**Choice of thickness of a film with (11-20) faces for a required work function in NbAlN2 (R-3m)**

We need the thickness of a film with (11-20) faces that brings the work function of NbAlN2 (R-3m) to 3.763 eV, within 0.020 eV. Runs are made with r2SCAN in GPAW 26.7.0. We can run at 4.3, 5.8, 7.2 and 8.7 Å and at no other setting.

The first run is at 7.2 Å. It gives 3.380 eV.

The value is below target. To find the direction, we run at 5.8 Å. Result: 3.595 eV.

Right direction, too small a step. We go on to 4.3 Å. Result: 3.765 eV.

That meets the target of 3.763 eV within the tolerance. No further runs are needed.

For reference, each run is listed below in sequence.

| thickness (Å) | work function (eV) |
|---|---|
| 7.2 | 3.380 |
| 5.8 | 3.595 |
| 4.3 | 3.765 |